At which share of Cu replaced by Ag does CuScO2 (R-3m) have a density of 5.16 g/cm³? A deviation of up to 0.05 g/cm³ is accepted. The search uses PBEsol calculations run in VASP. Only the settings 0, 25, 50, 75 and 100 % are available for runs.

The first run is made at 100 %. It gives 5.65 g/cm³. The first run used a setting at one end of the range. Its result was too high. Only settings on one side now remain. The next run uses 75 %. It gives 5.41 g/cm³. Drawing a straight line through the last two runs puts the target at about 49 %. The run is made at 50 %, as close as possible. It gives 5.15 g/cm³. The tolerance is met. The search concludes with three runs in total.

Every run described above appears in the next table. The order matches the order of the calculations.

```
share replaced (%)  density (g/cm³)
100                            5.65
75                             5.41
50                             5.15
```